### Biaxial strain in the (100) plane required for a given minimum direct gap of HgCl2 (Pnma)

The aim is to find the biaxial strain in the (100) plane at which HgCl2 (Pnma) has a minimum direct gap of 4.47 eV, within 0.01 eV. The minimum direct gap is calculated with HSE06+D3 in VASP 6.6.1. The settings at which a run can be performed are 0, +1.5, +3 and +4.5 %, and no intermediate values are available.

The search starts at 0 %, which gives 4.35 eV.

The first run used the outermost setting and gave a value that is too low. Only settings on one side remain, so the next run uses +3 %. It gives 4.46 eV.

This is within the tolerance of the target, and the search stops after two runs.